This section follows a search among 12 films with (010) faces that contain oxygen for an electron affinity of 3.7 eV, within 0.1 eV, in which the candidates are calculated one at a time with PBE in VASP 6.6.1. For each of the candidates, the mean nearest-neighbour distance has been determined in previous calculations. The values are as follows.

```
candidate,crystal structure,film,mean nearest-neighbour distance (Å)
SiO2(010),Pna2_1,14.3 Å,1.6072
Mg2ZnO3(010),Immm,6.4 Å,2.1188
Li2AlGaO4(010),C2/m,7.2 Å,1.9066
LaLuO3(010),P2_1/m,3.8 Å,2.1447
ZnCdO2(010),Pmc2_1,6.1 Å,1.9958
YNbO4(010),C2/c,16.6 Å,1.9454
TiVO4(010),Cmmm,6.6 Å,1.8493
LuTaO4(010),C2/c,16.3 Å,1.9496
ZrHfTi2O8(010),Imm2,10.1 Å,1.9230
TiO2(010),Pbcn,5.6 Å,1.8405
MgZn2CdO4(010),Cm,5.1 Å,1.9537
ZrO2(010),P2_1/c,7.9 Å,2.0296
```

Earlier results for films with (010) faces that contain oxygen show that those with a larger mean nearest-neighbour distance mostly have a smaller electron affinity. This guides the choice among the candidates.

A first calculation, for ZrHfTi2O8(010), gives 5.3 eV.

Since the result exceeds the target, we turn to a larger mean nearest-neighbour distance and take Mg2ZnO3(010), with 2.1188 Å, which gives 2.7 eV.

A linear estimate through the last two points gives a mean nearest-neighbour distance of about 2.0435 Å for the target. The remaining candidate closest to this is ZrO2(010), with 2.0296 Å, and the calculation gives 1.7 eV.

Contrary to the rule of thumb, ZrO2(010) takes the result further from the target, which shows that the mean nearest-neighbour distance is not the only factor at work. We continue the search all the same. As the last result is too low, we move to YNbO4(010), whose mean nearest-neighbour distance is smaller at 1.9454 Å, and obtain 3.7 eV.

With this value inside the tolerance, the crystal in question has been found.